### Finding the biaxial strain in the (001) plane that gives VPt2Si3 (Pmc2_1) a desired density

We want to find the biaxial strain in the (001) plane at which VPt2Si3 (Pmc2_1) has a density of 9.920 g/cm³, to within 0.020 g/cm³, using MACE-MPA-0 calculations in MACE 0.3.16. Calculations are available only at the following settings: 0, +1, +2 and +3 %.

A first calculation at +3 % yields 9.684 g/cm³. The value so far is too low. Since stretching a crystal usually lowers its density, the next setting to try is +2 %, which gives 9.806 g/cm³. A straight line through the last two runs reaches the target at about +1.1 %. The nearest available setting is +1 %, which gives 9.927 g/cm³. This is close enough to 9.920 g/cm³ to end the search, which took three runs in total.